# What strain along [1-100] under uniaxial stress gives Zr2Te3Se (P3m1) the mean nearest-neighbour distance we want?

We want the strain along [1-100] under uniaxial stress at which Zr2Te3Se (P3m1) has a mean nearest-neighbour distance of 2.874 Å, to within 0.001 Å, and we find it with rVV10 calculations in the unnamed plane-wave code. Only -2.4, -1.2, 0, +1.2 and +2.4 % are available as settings for the runs.

To begin with, a run at -2.4 % gives 2.868 Å. The value so far is too low. Since stretching a crystal usually moves its atoms apart, the next setting to try is 0 %, which gives 2.882 Å.

The linear estimate from the last two runs is about -1.4 %. The nearest setting to that is -1.2 %, and the run there gives 2.874 Å. That is within the tolerance, so the search ends here after three runs.